## Finding the strain along [0001] under uniaxial stress that gives Co6Cu5Ru3 (P3m1) the wanted transverse strain

Goal: find the strain along [0001] under uniaxial stress that brings the transverse strain of Co6Cu5Ru3 (P3m1) to 0.245 % within 0.020 %, using PBEsol calculations in VASP 6.6.1. I can run the calculation at -1, -0.5, +0.5 and +1 % and at no other setting.

The first run, at +0.5 %, gives -0.115 %. It is known that a crystal that is stretched in one direction usually shrinks across it. The value I have is too low, so I stepped to -0.5 % on the appropriate side and obtained 0.118 %.

A straight line through the last two runs reaches the target at about -1.05 %. The nearest available setting is -1 %, which gives 0.237 %. That meets the target within tolerance. I ended the search after three runs.